## Finding a crystal with a given maximum zone-centre phonon frequency without LO shift among crystals that contain molybdenum

Here is a search problem. Which of these 12 crystals that contain molybdenum has a maximum zone-centre phonon frequency without LO shift of 560.0 cm⁻¹ to within 20.0 cm⁻¹? We answer it with SevenNet at the SevenNet-0 level, one candidate after another. For each candidate, the volume per atom is known from earlier calculations and is shown in the table.

```
candidate     structure  volume per atom (Å³)
TiTa2Nb2MoN6        P-6                 11.46
VMo2N3            P-3m1                  9.71
Mo3Sn          P6_3/mmc                 17.16
Cr2Mo4CN5          P3m1                  9.78
Ta3Mo3N4           P4mm                 11.76
Ti2V2WMo           C2/m                 16.14
TaV2MoO8           Cmmm                 11.33
WMo2N          P6_3/mmc                 13.25
Co6WMo            P-6m2                 11.58
CuRh2Mo2           I4mm                 14.57
AlPtMo6           P-4m2                 15.60
VMo3Si4Ge4         Imm2                 14.30
```

For crystals that contain molybdenum, earlier results show the volume per atom and the maximum zone-centre phonon frequency without LO shift mostly moving in opposite directions, so a larger volume per atom suggests a lower maximum zone-centre phonon frequency without LO shift. That guides our choice. The first candidate is AlPtMo6. Its maximum zone-centre phonon frequency without LO shift comes out as 278.3 cm⁻¹. This is too low, so a crystal with a smaller volume per atom is chosen next: Ta3Mo3N4, with a volume per atom of 11.76 Å³. It gives 557.0 cm⁻¹. This is within the tolerance. The answer is Ta3Mo3N4, with 557.0 cm⁻¹, found after two runs.